### Search over strain along [100] under uniaxial stress for a target transverse strain of Ta3Nb3Sn2 (Pmm2)

The target was a transverse strain of 0.7 %, within 0.1 %, for Ta3Nb3Sn2 (Pmm2), to be reached by choosing the strain along [100] under uniaxial stress. The calculations were done with PET-OMat-S in UPET. The settings open to the runs were limited to -2, -1, +1 and +2 %.

The first calculation was done at −1 % and gave 0.4 %. The value so far was too low. Since a crystal that is stretched in one direction usually shrinks across it, the next run used −2 %, which gave 0.7 %. This met the target within the tolerance. In all, two runs were made.